Target: a band gap of 3.29 eV, within 0.20 eV, among 16 crystals that contain caesium. Calculations run one candidate at a time, with HSE06@PBE in GPAW 26.7.0. These calculations use structures previously relaxed with r2SCAN.

The mean atomic mass is already known for every candidate and is listed below.

| candidate | structure | mean atomic mass (u) |
|---|---|---|
| Cs2ZrF6 | Fm-3m | 52.34 |
| CsKSnH6O6 | R3 | 26.18 |
| Cs2GeCl6 | Fm-3m | 61.24 |
| Cs2TeCl6 | Fm-3m | 67.35 |
| Cs4SnPb3Br12 | Im-3m | 111.54 |
| CsBr2F | P4/mmm | 77.93 |
| CsO | Immm | 74.45 |
| Cs2PbCl6 | Fm-3m | 76.19 |
| Cs2CdPbCl6 | P4/mmm | 79.81 |
| Cs2SnI3Br3 | R3m | 111.66 |
| CsSnF3 | R3c | 61.72 |
| CsGeF3 | R3c | 52.51 |
| CsGeI3 | Pnma | 117.25 |
| Cs2CO3 | P6_3/mcm | 54.30 |
| CsRbSn2Br6 | P4/mmm | 93.52 |
| Cs2Al2As2O7 | Imm2 | 44.74 |

In crystals that contain caesium, mean atomic mass is a useful guide, since earlier results mostly pair a higher mean atomic mass with a smaller band gap.

1. First candidate: Cs2CdPbCl6, with a band gap of 2.00 eV.
2. That is below the target, so the next candidate should have a lower mean atomic mass: Cs2GeCl6, whose mean atomic mass is 61.24 u. It gives 3.51 eV.
3. The last two results give a linear estimate of about 63.95 u for the mean atomic mass. Among the remaining crystals CsSnF3 is closest, at 61.72 u. It gives 4.69 eV.
4. Contrary to the rule of thumb, CsSnF3 moved away from the target, so the mean atomic mass is not all that matters. The search continues. Since the value is too high, CsBr2F is tried next for its higher mean atomic mass of 77.93 u. It gives 3.08 eV.
5. Following a straight line through the last two results, a mean atomic mass of about 75.82 u should fit. Cs2PbCl6, with 76.19 u, is the nearest remaining and gives 2.58 eV.
6. The result for Cs2PbCl6 moved away from the target, against the rule of thumb, so the mean atomic mass is not all that counts. The search goes on. To raise the result, the next crystal has a lower mean atomic mass: Cs2TeCl6, at 67.35 u. Its calculation gives 3.47 eV.

Close enough to 3.29 eV, so this crystal is the one looked for.